Goal: find the pressure at which LiPN2 (I-42d) has a minimum optical phonon frequency of 318 cm⁻¹ within 3 cm⁻¹, using PBEsol calculations in VASP 6.6.1. Sampling is restricted to 0, 5, 10, 15 and 20 GPa, with nothing in between.

First run: 5 GPa, giving 343 cm⁻¹. That is too high, and one run does not show which way to go, so a second run follows at 10 GPa. It gives 362 cm⁻¹. From the last two results, a straight line suggests roughly -1.6 GPa. The nearest choice is 0 GPa, which gives 318 cm⁻¹. The target of 318 cm⁻¹ is met within the tolerance, and the search is complete after three runs.